# Which of the crystals of space group Cm that contain nitrogen has the wanted minimum optical phonon frequency

The question is which of 12 crystals of space group Cm that contain nitrogen reaches a minimum optical phonon frequency of 108 cm⁻¹, to within 3 cm⁻¹. Each candidate is calculated separately with PET-MAD-S 1.6, using UPET 0.3.1. Each candidate's bulk modulus is known from earlier calculations. The values are:

```
candidate	bulk modulus (GPa)
Al2GaAsN2	142
Ti2VMoN4	285
Al2GaSbN2	125
HfNb2MoN4	237
Al2GaPN2	152
Y3Sc2AlN6	150
In4SbP2N	68
Y3Sc3AlN7	161
Y3ScGa2N6	133
Ta5NbN6	273
InB5N6	248
YSc3Al2N6	158
```

To decide which candidate to try, we use what is known about crystals of space group Cm that contain nitrogen. Earlier results show that those with a higher bulk modulus mostly have a higher minimum optical phonon frequency.

The first calculation is for InB5N6 and gives 151 cm⁻¹.

Too high. Following the rule of thumb, we pick Y3Sc3AlN7, with a lower bulk modulus of 161 GPa. The result is 116 cm⁻¹.

Linear estimate: a bulk modulus of about 141 GPa. Nearest candidate left: Al2GaAsN2, with 142 GPa. Result: 142 cm⁻¹.

Here the rule of thumb fails. The result for Al2GaAsN2 moved away from the target, so the bulk modulus is not the whole story. We keep searching. To lower the result, we choose a lower bulk modulus. The candidate In4SbP2N (68 GPa) gives 48 cm⁻¹.

From the last two results, a straight line points to a bulk modulus near 115 GPa. Al2GaSbN2 is nearest among those left, with 125 GPa, and gives 110 cm⁻¹.

The value is within the tolerance. This crystal is therefore the one sought, and the search ends after five runs.